Using the unnamed code with LDA, we search for the biaxial strain in the (100) plane that brings the volume per atom of MnFeNiPt (P4mm) to 12.022 Å³ within 0.050 Å³. Only the settings -1.5, 0, +1.5 and +3 % are admissible for the calculations.

At 0 %, the initial calculation yields 11.856 Å³. The value obtained so far is too low. It is known that stretching a crystal usually gives it more volume, so the search moves to +1.5 % and obtains 12.111 Å³. No available setting meets the tolerance. The target 12.022 Å³ falls between the results for 0 % and +1.5 %, of which +1.5 % comes closest at 12.111 Å³, and a straight line between them reaches the target near +1.0 %.